Which of 10 crystals that contain carbon has a band gap of 6.41 eV, within 0.20 eV? The band gap is calculated with PBE0 in VASP 6.6.1, one candidate at a time. Structural relaxation was carried out in advance with LDA.

Known values of the mean atomic mass are given for all candidates in the following table.

\begin{tabular}{lr}
\hline
candidate & mean atomic mass (u) \\
\hline
CO2 (rutile) & 14.7 \\
TiSi7C8 (P3m1) & 21.3 \\
Al2CS (R3m) & 24.5 \\
TiGeC2 (P6\_3mc) & 36.1 \\
Si14SnC (P-42m) & 32.7 \\
BaCO3 (P6\_3/mmc) & 39.5 \\
BaCO3 (Pnma) & 39.5 \\
BaCO3 (C2/m) & 39.5 \\
BaCO3 (R32) & 39.5 \\
Si11C (R3) & 26.7 \\
\hline
\end{tabular}

For crystals that contain carbon, a larger band gap has mostly been found together with a higher mean atomic mass in earlier results, and candidates are chosen on this basis.

The first crystal calculated is Al2CS, with a band gap of 2.35 eV. Since the result is too low, a higher mean atomic mass is required. The candidate BaCO3 (P6_3/mmc) (39.5 u) gives 6.36 eV. The crystal looked for is thus identified, its result matching the target of 6.41 eV.